Target: a transverse speed of sound of 2.771 km/s for NaRhO2 (R-3m), within 0.030 km/s, reached by adjusting the share of Na replaced by Li. Method: PET-OMAD-S, in UPET. Calculations are available only at the following settings: 0, 33.3, 66.7 and 100 %.

A first calculation at 0 % returns 3.313 km/s. The value obtained at the extreme setting used first is too high. This leaves only the settings on one side to be examined, beginning with 33.3 %, for which the calculation gives 3.143 km/s.

The last step went the right way but not far enough, so the next run is at 100 %, further on. It gives 2.763 km/s. With this the target of 2.771 km/s is met within the tolerance, and the search is complete.